In this exercise I search 11 crystals that contain oxygen for a density of 7.98 g/cm³, within 0.20 g/cm³, calculating one candidate at a time with PBE+D3 in Quantum ESPRESSO. The mean atomic mass is known for all candidates. The table below shows it.

```
candidate,structure,mean atomic mass (u)
CdO,rock salt,64.20
MgZnO2,P3m1,30.42
Li2O,antifluorite,9.96
MgSnO2,P4mm,43.75
ZnIn2O4,spinel,51.29
BiPO4,Cmcm,50.66
CaSiO3,R-3c,23.23
SnO2,CdI2 type,50.24
ZnCO3,R-3c,25.08
Na2O,Pn-3m,20.66
GeO2,fluorite,34.88
```

Earlier results for crystals that contain oxygen show that those with a higher mean atomic mass mostly have a higher density. I use this to choose the next candidate. The first candidate is ZnIn2O4, and its density comes out as 6.58 g/cm³. I need a higher value, so I go to a crystal with a higher mean atomic mass. For CdO, with 64.20 u, I get 8.00 g/cm³. With this result I have found the crystal I was looking for.